### Determination of the strain along [0001] under uniaxial stress that gives MgZn2Hg3S6 (P3m1) the required volume per atom

This section describes a search for the strain along [0001] under uniaxial stress that brings the volume per atom of MgZn2Hg3S6 (P3m1) to 23.811 Å³, within 0.010 Å³. All runs use PBE in Quantum ESPRESSO. Runs can be carried out at -2.25, -1.5, -0.75 and 0 % only.

A first calculation is carried out at 0 %. It gives 23.915 Å³. The present value is too high. As stretching a crystal usually gives it more volume, the appropriate next setting is −1.5 %. The calculation at this setting gives 23.777 Å³. The target lies between the results at −1.5 % and 0 %, so the next run is made at −0.75 %, between the two. It gives 23.852 Å³. No available setting reproduces 23.811 Å³ within the tolerance. The neighbouring settings −1.5 % and −0.75 % bracket the target, and the better of them, −1.5 %, gives 23.777 Å³. A straight line through both results reaches the target at approximately −1.16 %.